Which of 11 crystals that contain zirconium has a Debye temperature of 428.9 K, within 10.0 K? The Debye temperature is calculated for one candidate at a time, with PET-OMat-S in UPET.

The volume per atom of every candidate is known from earlier calculations. Here they are.

```
candidate,structure,volume per atom (Å³)
ZrNb6N7,R-3m,11.2
Zr2CrB2,P4/mbm,13.1
ZrHf2MoC4,C2/m,12.0
ZrCoAs,half-Heusler,16.6
Zr3CN,R3c,15.0
ZrCrN2,P4/mmm,10.9
ZrFePd,Imma,16.3
Zr6GaTe2,P-62m,22.0
Zr3Ti3SiGe2,P-62m,18.1
ZrMo2,cubic Laves,18.4
ZrNbN2,C2/m,11.6
```

Earlier results for crystals that contain zirconium show a trend. Those with a larger volume per atom mostly have a lower Debye temperature. This guides the choice.

1. We start with Zr3CN. The result is 511.9 K.
2. Above target, so the search turns to a larger volume per atom. Zr3Ti3SiGe2 has 18.1 Å³ and gives 425.4 K.

That is close enough to 428.9 K. The search ends after two runs.